### Which share of Y replaced by Sc gives Y2Si2O7 (C2/m) the wanted lattice parameter a

At which share of Y replaced by Sc does Y2Si2O7 (C2/m) have a lattice parameter a of 6.785 Å, within 0.004 Å? The calculations below, done with HSE06 in the unnamed code, answer this. We can only run the calculations at 0, 10, 16.67 and 25 %.

The first run, at 0 %, gives 6.863 Å. With the first run at the limit of the range giving a value that was too high, every remaining setting lies on one side of it. Next in line was 16.67 %, which gave 6.806 Å.

Drawing a straight line through the last two results puts the target near 22.8 %. I ran the nearest setting, 25 %, and got 6.785 Å. This lies within the tolerance of the target, which ends the search.